We screened 14 crystals of space group P4mm for a formation energy of −0.4056 eV/atom, within 0.1000 eV/atom, by calculating one candidate at a time with SevenNet-l3i5 in SevenNet. Earlier calculations had provided the mean nearest-neighbour distance for every candidate, as summarised in the following table.

```
candidate     mean nearest-neighbour distance (Å)
Nb2V2SiGe                                  2.5792
IrRuSiGe                                   2.5490
Sr2ZrTiO6                                  2.0923
SrTiO3                                     2.0772
Fe2Co3Pt3                                  2.5109
ZnCuSn2O4                                  2.0752
AlGaFePd                                   2.5189
Ti2Al5Ni2Rh5                               2.5859
LaCeTa2Te2                                 3.0400
NaNbAl2O6                                  1.9318
NaBiBr2F2                                  2.6397
CdFeNiPb                                   2.7478
Ti2SnPb3O9                                 2.0397
Ta3SbO10                                   1.9147
```

For crystals of space group P4mm, earlier results indicated that the formation energy was mostly higher when the mean nearest-neighbour distance was larger. The choice of candidates followed this trend.

1. The calculation for NaBiBr2F2, the first candidate, yielded −1.7858 eV/atom.
2. As the result was too low, LaCeTa2Te2 followed, with a larger mean nearest-neighbour distance of 3.0400 Å. It gave −0.4130 eV/atom.

This crystal was therefore identified as the one sought, and the search ended after two runs.